Here we want to know what strain along [100] under uniaxial stress brings the volume per atom of SiGe2Sn (Pmm2) to 24.445 Å³, within a tolerance of 0.020 Å³. Each step is a calculation with SCAN+rVV10 using VASP. For this question, the allowed settings are -2.4, -1.6, -0.8 and 0 %. A run at any other setting is not possible.

The first calculation, at 0 %, gives 24.556 Å³.

So far the value is too high. Since stretching a crystal usually gives it more volume, the next setting should lie on the side this points to, so we try -1.6 %. It gives 24.348 Å³.

Using a straight line through the two latest results, the estimate is about -0.85 %. The closest setting we can use is -0.8 %, and it yields 24.452 Å³.

Here the result matches the target of 24.445 Å³ within the tolerance, and the search ends.